The question addressed is which of 9 crystals of space group Fmm2 that contain selenium reaches a Debye temperature of 198 K, within 4 K. The Debye temperature is obtained candidate by candidate from PBEsol calculations in the unnamed code. The table below lists the mean nearest-neighbour distance of the candidates, taken from earlier calculations.

```
candidate     mean nearest-neighbour distance (Å)
In2Ag2Te3Se                                2.6632
CdCu2SiSe2S2                               2.2714
Cu2HgSiSe2S2                               2.2781
Zn2AlAgSe2S2                               2.3472
Ga2Ag2TeSe3                                2.5049
Ag2HgGeSe2S2                               2.3885
In2Ag2TeSe3                                2.6220
ZnCu2PbSe2S2                               2.3508
TiZnCu2Se2S2                               2.3003
```

For crystals of space group Fmm2 that contain selenium, earlier results indicate that the Debye temperature is mostly lower where the mean nearest-neighbour distance is larger. This trend is used to choose the next candidate. For In2Ag2Te3Se, the first candidate, the Debye temperature comes out as 162 K. Since the result is too low, the search moves to a smaller mean nearest-neighbour distance. The candidate Ga2Ag2TeSe3, whose mean nearest-neighbour distance is 2.5049 Å, gives 197 K. This crystal therefore meets the target of 198 K, and the search concludes after two runs.